**Matching a required formation energy across crystals that contain tantalum**

Which of the 13 crystals that contain tantalum has a formation energy of -2.5173 eV/atom, within 0.0800 eV/atom? To answer this, candidates were calculated one after another with PBE in VASP. Below, the candidates are listed together with their previously known mean atomic mass.

| candidate | structure | mean atomic mass (u) |
|---|---|---|
| TaNb3N4 | Cmmm | 64.46 |
| TaNb3O8 | Pmmm | 48.97 |
| TaMo4 | Fmmm | 112.95 |
| TaNbGa6 | C2/m | 86.52 |
| Ta4Co2WMo | P4/mmm | 140.18 |
| Ta2Co3Ru3 | Pmmm | 105.24 |
| Hf2Ta3WC6 | C2 | 96.31 |
| TaZnO3 | cubic perovskite | 58.87 |
| TaAl7CuW2 | Cm | 72.82 |
| Ta2Zn2O7 | Fd-3m | 54.97 |
| Ta4NbC5 | C2/m | 87.68 |
| TaW | P4/nmm | 182.39 |
| TaNbV2C4 | P4/mmm | 52.97 |

Among crystals that contain tantalum, earlier results show that a higher mean atomic mass generally goes with a higher formation energy. This trend guided the choice of candidates. The search started with TaMo4, yielding -0.0560 eV/atom. Since the value was too high, TaNb3O8 was calculated next, its mean atomic mass of 48.97 u being lower. The result was -2.5667 eV/atom. As the value lies within the tolerance, this is the crystal sought, found after two runs.